We search 13 films with (100) faces that contain oxygen for one with an ionisation energy of 9.121 eV, within 0.200 eV, computing candidates one by one with LDA in SIESTA. The structures had been relaxed beforehand with r2SCAN. The table below lists the band gap for each candidate, as known from earlier calculations.

<table>
<tr><th>candidate</th><th>crystal structure</th><th>film</th><th>band gap (eV)</th></tr>
<tr><td>ZrO2(100)</td><td>C2/m</td><td>19.0 Å</td><td>4.2</td></tr>
<tr><td>TaAlO4(100)</td><td>C2/m</td><td>17.4 Å</td><td>3.6</td></tr>
<tr><td>CaLi2SiO4(100)</td><td>I-42m</td><td>7.6 Å</td><td>3.5</td></tr>
<tr><td>Ca4Bi2O(100)</td><td>I4/mmm</td><td>4.7 Å</td><td>1.1</td></tr>
<tr><td>SiO2(100)</td><td>rutile</td><td>4.2 Å</td><td>4.7</td></tr>
<tr><td>Sr2HfSnO6(100)</td><td>I4/m</td><td>11.4 Å</td><td>2.6</td></tr>
<tr><td>Ba2Sr2P2O(100)</td><td>I4/mmm</td><td>9.6 Å</td><td>1.2</td></tr>
<tr><td>Ga2O3(100)</td><td>C2/m</td><td>11.9 Å</td><td>2.1</td></tr>
<tr><td>Na3BiO4(100)</td><td>I-42m</td><td>13.1 Å</td><td>0.7</td></tr>
<tr><td>Sr2Ca2BiSbO(100)</td><td>I4mm</td><td>9.5 Å</td><td>0.5</td></tr>
<tr><td>NaSbO3(100)</td><td>Pnma</td><td>11.0 Å</td><td>0.8</td></tr>
<tr><td>KNa2AsO4(100)</td><td>I-42m</td><td>5.7 Å</td><td>3.3</td></tr>
<tr><td>HfNbO4(100)</td><td>P-42_1m</td><td>9.6 Å</td><td>0.4</td></tr>
</table>

The choice is guided by earlier results for films with (100) faces that contain oxygen: where the band gap is larger, the ionisation energy is mostly higher as well.

1. Starting from CaLi2SiO4(100), the calculated ionisation energy is 7.113 eV.
2. Below target, so we choose a larger band gap. SiO2(100) (4.7 eV) gives 9.122 eV.

Here the search ends, since this is the crystal that was looked for.